There are 11 films that contain manganese to choose from. The aim is a net spin moment per atom of 1.102 μB, within 0.060 μB. Candidates are calculated one after the other with r2SCAN in VASP. A prior relaxation with PBEsol provided the crystal structures.

Earlier calculations give the density of states near the Fermi level for every candidate. The following table lists them.

```
candidate       crystal structure                     film  DOS within 0.2 eV of the Fermi level (states/eV per atom)
SrMn2P2(11-20)              P-3m1                    5.7 Å                                                        0.5
Mn2Fe5Co3(110)                  –  10 Å, Mn at the surface                                                        0.6
MnFe3NiPt(110)               P4mm                    5.4 Å                                                        0.7
Mn2B(100)                  I4/mcm                   10.0 Å                                                        0.8
MnAlPt(11-20)            P6_3/mmc                    4.3 Å                                                        0.7
MnFeNi(110)                  Pmmm                    6.0 Å                                                        0.9
MnAl2Cu(110)               P4/mmm                    7.9 Å                                                        0.4
MgMnGe(100)                     –   8 Å, Mg at the surface                                                        0.6
LaMn2Si2(101)              I4/mmm                    7.4 Å                                                        0.5
MnSn2(101)                 I4/mcm                    8.2 Å                                                        0.6
MnFeCo2(110)                 P4mm                    6.9 Å                                                        0.7
```

Among films that contain manganese, a higher density of states near the Fermi level mostly goes with a larger net spin moment per atom. We use this to guide the search. The first candidate is MnAlPt(11-20). Its net spin moment per atom comes out as 1.395 μB. The value is too high. A lower density of states near the Fermi level is called for, so MgMnGe(100) comes next (0.6 states/eV per atom). The result is 1.104 μB. The result matches the target of 1.102 μB. This crystal is the one sought.